Picking one of the crystals of space group Pnma by its volume per atom

The task is to find a crystal with a volume per atom of 28.299 Å³ among 14 crystals of space group Pnma. A result within 0.600 Å³ counts. We run PBE+D3(BJ) in VASP 6.6.1, one candidate at a time.

We already know the mean atomic mass for every candidate. Here it is:

| candidate | mean atomic mass (u) |
|---|---|
| BiSeI | 138.28 |
| YCuS2 | 54.14 |
| MoTeSe | 100.84 |
| CuSbTe2 | 110.13 |
| AlHO2 | 15.00 |
| BiSeCl | 107.80 |
| BiClO | 86.81 |
| CuPS2 | 39.66 |
| Bi2Se3 | 130.97 |
| BiSeBr | 122.62 |
| SbAsSe3 | 86.72 |
| Sb2Se2S | 86.70 |
| ScSbSe3 | 80.73 |
| BaI2 | 130.38 |

Among crystals of space group Pnma, a higher mean atomic mass mostly goes with a larger volume per atom. This guides our choice.

We start with AlHO2. The result is 7.378 Å³. Since the value is too low, a crystal with a higher mean atomic mass is chosen next. This is CuSbTe2, with 110.13 u, and it gives 27.951 Å³. This crystal meets the target, 28.299 Å³, and we stop after two runs.